## Searching crystals that contain indium for a target minimum direct gap

There are 11 crystals that contain indium to choose from. We want a minimum direct gap of 3.439 eV, with a tolerance of 0.100 eV. The unnamed code computes one candidate at a time with PBEsol0. The structures used here come from a relaxation with PBEsol.

For every candidate, the mean atomic mass is already known. It is listed below.

| candidate | mean atomic mass (u) |
|---|---|
| Ga4InN5 (R-3m) | 46.37 |
| NbInO4 (I-4m2) | 45.29 |
| AlInO3 (P6_3/mmc) | 37.96 |
| BaInBO3F2 (P-62c) | 43.62 |
| ScInN2 (Cm) | 46.95 |
| InAlN2 (Cm) | 42.45 |
| GaInN2 (Cm) | 53.14 |
| InAlN2 (P4/mmm) | 42.45 |
| Al4InN5 (R-3m) | 29.28 |
| In3Ag5O4 (Cm) | 78.98 |
| Ga3In2P5 (R3m) | 59.37 |

Earlier results for crystals that contain indium show a pattern. Those with a higher mean atomic mass mostly have a smaller minimum direct gap. This guides the choice.

The first candidate is InAlN2 (P4/mmm). Its minimum direct gap comes out as 4.288 eV. This is too high. So a crystal with a higher mean atomic mass comes next. That is ScInN2, with a mean atomic mass of 46.95 u. It gives 3.454 eV. That is the crystal we wanted. The search took two runs.